# Search among films with (11-20) faces that contain fluorine for a given ionisation energy

The question is which of 11 films with (11-20) faces that contain fluorine has an ionisation energy of 7.0 eV, within 0.2 eV. I calculate the ionisation energy with HSE06@PBE in GPAW 26.7.0, one candidate at a time. Before these calculations, all structures had been relaxed with PBE. From earlier calculations I already have the band gap of every candidate. They are listed here.

```
candidate        crystal structure                    film  band gap (eV)
Li2HfF6(11-20)               P-31m                   5.0 Å          9.205
Cs2IF(11-20)                  R-3m                   4.8 Å          4.463
SrPbF4(11-20)                 R-3m                   8.4 Å          6.257
CaHfO2F2(11-20)                R3m                   5.6 Å          6.074
KCaCO3F(11-20)               P-6m2                  10.3 Å          5.654
BaCaF4(11-20)                 R-3m                   6.3 Å          7.228
Ca2ClF3(11-20)                 R3m                   7.8 Å          6.505
KNaY2F8(11-20)                   –  8 Å, Na at the surface          8.532
Ca2NF(11-20)                  R-3m                   7.1 Å          1.799
CsRbF2(11-20)                 R-3m                   4.2 Å          6.317
LiHF2(11-20)                  R-3m                   9.1 Å          9.601
```

Among films with (11-20) faces that contain fluorine, a larger band gap has mostly gone with a higher ionisation energy in earlier results, so I chose the next candidate on that basis.

1. For BaCaF4(11-20), the first candidate, I get 8.0 eV.
2. Above the target, so next comes CaHfO2F2(11-20), whose band gap is smaller at 6.074 eV. It gives 8.5 eV.
3. Contrary to the rule, CaHfO2F2(11-20) ends up further from the target. Band gap does not decide everything, and the search goes on. Since the result is above the target, I picked a crystal with a smaller band gap: KCaCO3F(11-20), at 5.654 eV. It gives 7.1 eV.

This is the crystal I was looking for, so the search ends here.